At which biaxial strain in the (0001) plane does the density of Sc2AlIn2N5 (R3m) come to 5.75 g/cm³, within 0.02 g/cm³? Calculations with PBE, run in CP2K 2026.2, are used to find out. Calculations are available only at -1.2, 0, +1.2 and +2.4 %.

At -1.2 %, the first calculation gives 6.08 g/cm³. At this stage the result is too high. It is known that stretching a crystal usually lowers its density, so the search moved to +1.2 %, which gave 5.86 g/cm³. A straight line through the last two runs reaches the target at about +2.4 %. The nearest available setting is +2.4 %, which gives 5.75 g/cm³. This meets the target within the tolerance, so the search is complete after three runs.

Below is the full set of runs, listed in the order performed.

| strain (%) | density (g/cm³) |
|---|---|
| -1.2 | 6.08 |
| 1.2 | 5.86 |
| 2.4 | 5.75 |